Tuning the volume per atom of MgF2 (rutile) through the biaxial strain in the (001) plane

The volume per atom of MgF2 (rutile) should come to 10.31 Å³, within 0.02 Å³. Runs with r2SCAN in VASP search for the biaxial strain in the (001) plane that gives it. The only available settings are -3, -2, -1 and 0 %.

At 0 %, the first run gives 10.73 Å³.

The current result is too high. This points to -2 %, because stretching a crystal usually gives it more volume, and the run at -2 % gives 10.44 Å³.

A straight line through the two latest runs hits the target at about -2.9 %. At -3 %, the nearest available setting, the result is 10.31 Å³.

This is within tolerance of the target, so the search ends.